### A target density among crystals of space group I-4 that contain sulfur

Which of 12 crystals of space group I-4 that contain sulfur has a density of 5.3 g/cm³, within 0.1 g/cm³? The density is calculated with PBEsol in GPAW 26.7.0, one candidate at a time.

Already available for each candidate is its mean atomic mass, as follows.

```
candidate   mean atomic mass (u)
AlAsS4                        38
ZnAgPS4                       47
GaInCu2S4                     55
GaCdSbS4                      62
Ag2GePbS4                     78
MgCuAgSiS4                    44
GaAsS4                        45
ScZnCdCuS4                    52
InAsS4                        53
SbPS4                         47
GaCuHg2S4                     83
Ga4Ge2SeS                     67
```

Earlier results for crystals of space group I-4 that contain sulfur link mean atomic mass and density: where the mean atomic mass is higher, the density is mostly higher. This rule guides the search. First up is GaCdSbS4, with a result of 4.2 g/cm³. The result is too low. Next is Ag2GePbS4, whose mean atomic mass is higher at 78 u, and it gives 5.3 g/cm³. Its result matches the target of 5.3 g/cm³ within the tolerance, and the search stops after two runs.